Using VASP with TPSS, electron affinity is calculated candidate by candidate to find which of 11 films with (010) faces reaches 1.511 eV within 0.100 eV. The structures used here come from relaxations with PBEsol.

The table below lists the band gap of each candidate, known from earlier calculations.

```json
[
  {"candidate": "TiSiN2O(010)", "crystal structure": "Cc", "film": "8.7 Å", "band gap (eV)": 1.8},
  {"candidate": "SnSiO4(010)", "crystal structure": "Cmmm", "film": "16.1 Å", "band gap (eV)": 1.6},
  {"candidate": "HfO2(010)", "crystal structure": "P2_1/c", "film": "10.3 Å", "band gap (eV)": 2.0},
  {"candidate": "BiSbTe2Se(010)", "crystal structure": "Cm", "film": "8.5 Å", "band gap (eV)": 0.5},
  {"candidate": "GeSe2(010)", "crystal structure": "Fdd2", "film": "9.8 Å", "band gap (eV)": 1.2},
  {"candidate": "Ge2TeS(010)", "crystal structure": "Cm", "film": "8.0 Å", "band gap (eV)": 0.8},
  {"candidate": "AlHO2(010)", "crystal structure": "Pnma", "film": "7.1 Å", "band gap (eV)": 4.2},
  {"candidate": "AlGa2In2P5(010)", "crystal structure": "Imm2", "film": "6.0 Å", "band gap (eV)": 0.3},
  {"candidate": "AlBN2(010)", "crystal structure": "Pmc2_1", "film": "10.0 Å", "band gap (eV)": 2.2},
  {"candidate": "Ga3InSbAs3(010)", "crystal structure": "Cm", "film": "10.4 Å", "band gap (eV)": 0.7},
  {"candidate": "LaYSc2O6(010)", "crystal structure": "Cm", "film": "6.9 Å", "band gap (eV)": 2.9}
]
```

The choice of candidates relies on a trend from earlier results for films with (010) faces: a larger band gap mostly goes with a smaller electron affinity.

The calculation for TiSiN2O(010) comes first and returns 3.253 eV. A larger band gap is needed, and LaYSc2O6(010) (2.9 eV) is calculated next, returning 1.536 eV. The result matches the target of 1.511 eV, so this crystal is the one sought.